At which pressure does the volume per atom of MgSi2GeN4 (I-4) reach 10.212 Å³, within 0.060 Å³? Calculations with PBEsol in VASP 6.6.1 are used to answer this question. Within this study, a crystal can be computed at 0, 4, 8 and 16 GPa only.

At 4 GPa, the starting point, the calculation returns 11.089 Å³. It is well established that pressure lowers the volume per atom. As the current result was too high, the setting 8 GPa was the sensible next choice, and it returned 10.795 Å³. A straight line through the previous two results meets the target at approximately 15.9 GPa. Running at the nearest available setting, 16 GPa, gives 10.218 Å³. That is close enough to the target of 10.212 Å³, so the search stops after three runs.

The table below lists every run described above, in the order in which the runs were carried out.

```
pressure (GPa)  volume per atom (Å³)
4                             11.089
8                             10.795
16                            10.218
```